Calculations with PBE in CP2K are used to find, among 8 films that contain manganese, one whose maximum atomic spin moment is 4.326 μB within 0.060 μB. Candidates are taken one at a time. The structures used had previously been relaxed with LDA. Values of the density of states near the Fermi level for all candidates, obtained in earlier calculations, are collected in the table below.

| candidate | crystal structure | film | DOS within 0.2 eV of the Fermi level (states/eV per atom) |
|---|---|---|---|
| MnPt3(111) | Cu3Au type | 8.9 Å | 0.915 |
| MnZnS2(110) | – | 7 Å, Mn at the surface | 0.249 |
| Mg2MnZn3S6(110) | – | 7 Å, Mg at the surface | 0.081 |
| MnAl2Ni(110) | P4/mmm | 7.8 Å | 0.505 |
| MnZn2Ni(110) | P4/mmm | 7.4 Å | 0.656 |
| MnMoN2(11-20) | P6_3/mmc | 4.2 Å | 0.698 |
| MnCrGe2(110) | Heusler | 4.1 Å | 0.597 |
| MnZn3Sn2S6(110) | – | 7 Å, Sn at the surface | 0.146 |

Previous work on films that contain manganese shows that a higher density of states near the Fermi level usually goes with a smaller maximum atomic spin moment. Within films that contain manganese, this serves as a guide when choosing which candidate to calculate.

Beginning with MnCrGe2(110), the result is 2.924 μB. This is too low, so the next candidate has a lower density of states near the Fermi level: MnZn3Sn2S6(110), with 0.146 states/eV per atom. It gives 4.362 μB. This crystal matches the target within the tolerance and is the one sought.